# Finding the pressure that gives Ti3SbO2 (P-3m1) a target density

For Ti3SbO2 (P-3m1), the pressure is varied until the density reaches 6.51 g/cm³ within 0.02 g/cm³. All runs use r2SCAN+SOC in the unnamed code. The workflow accepts 0, 3, 6, 9 and 12 GPa as settings and no others.

The first run, at 0 GPa, gives 6.40 g/cm³.

The result is too low, and because pressure raises the density, the search moves to 3 GPa. This run gives 6.51 g/cm³.

That lies within the tolerance, which ends the search.